**Screening of crystals of four elements for a target formation energy**

The question addressed was which of 11 crystals of four elements attains a formation energy of -2.69 eV/atom, within 0.09 eV/atom. The formation energy was calculated successively for single candidates, using PBEsol with VASP 6.6.1.

The table below gives the previously known mean atomic mass of each candidate.

| candidate | mean atomic mass (u) |
|---|---|
| Ca3ZrSn2O9 (Cmmm) | 40 |
| Ti3NbSi2Ge2 (Pmm2) | 55 |
| Sr2Mg3As2O2 (I4/mmm) | 48 |
| Nb2W2Si7Ge (Pm) | 69 |
| Ga6AsP3N2 (P1) | 51 |
| In3AgAs2Te2 (P-4m2) | 107 |
| Al5InAs5P (Pm) | 55 |
| Be3Cd4Te6Se (Cm) | 94 |
| Co5Ni2SiGe3 (P-6m2) | 60 |
| Ta2Nb3C2N3 (Amm2) | 71 |
| Li4YNbO6 (C2) | 25 |

Since, for crystals of four elements, a higher mean atomic mass has mostly been accompanied by a higher formation energy in earlier results, candidates are chosen with this in view.

The calculations began with Ga6AsP3N2, whose formation energy came out as -0.36 eV/atom. The value exceeds the target. Accordingly, Li4YNbO6, whose mean atomic mass is lower at 25 u, was calculated next and yielded -2.67 eV/atom. Li4YNbO6 gives -2.67 eV/atom and thereby meets the target. The search was ended after two runs.